## A wanted band gap for AlTlSe2 (I4/mcm) by adjusting the biaxial strain in the (100) plane

At which biaxial strain in the (100) plane does the band gap of AlTlSe2 (I4/mcm) reach 1.189 eV, within 0.007 eV? Runs with G0W0@PBE in VASP answer this. The structures used here had earlier been relaxed with PBEsol. The choice is limited to 0, +0.75, +1.5 and +2.25 %, since calculations are possible at these settings and at no others.

The first run, at 0 %, gives 1.100 eV. The opening run, at the extreme setting, gave a value below the target. That leaves settings on a single side, and +1.5 % came next, with a result of 1.188 eV. This is within the tolerance. The search is complete after two runs.